## Exercise: tuning the density of VAlFe2 (Heusler) through the biaxial strain in the (110) plane

The task is to find the biaxial strain in the (110) plane that brings the density of VAlFe2 (Heusler) to 6.558 g/cm³, within 0.020 g/cm³. Each run is a calculation with PBE in GPAW 26.7.0. The allowed settings are -2, -1, 0, +1 and +2 %, and no others.

We begin at -1 %. The result is 6.828 g/cm³.

We have a value that is too high. It is known that stretching a crystal usually lowers its density. That points the search toward +1 %. With +1 % we obtain 6.643 g/cm³.

A linear estimate from the last two runs gives about +1.9 %. The nearest setting we can use is +2 %. There the value is 6.556 g/cm³.

The value matches the target within the tolerance. The search is complete after three runs.